**Adjusting the share of Se replaced by S until Ga2TeSe2 (I4_1md) has the required mean nearest-neighbour distance**

The question is which share of Se replaced by S gives Ga2TeSe2 (I4_1md) a mean nearest-neighbour distance of 2.3896 Å, to within 0.0050 Å. I answered it with r2SCAN calculations in VASP. Runs are only available at 0, 25, 50, 75 and 100 %.

I started at 75 % and got 2.3689 Å. That is too low, and one run doesn't tell which way to go, so I tried 50 %: 2.3866 Å. That is within the tolerance, so the search stops here.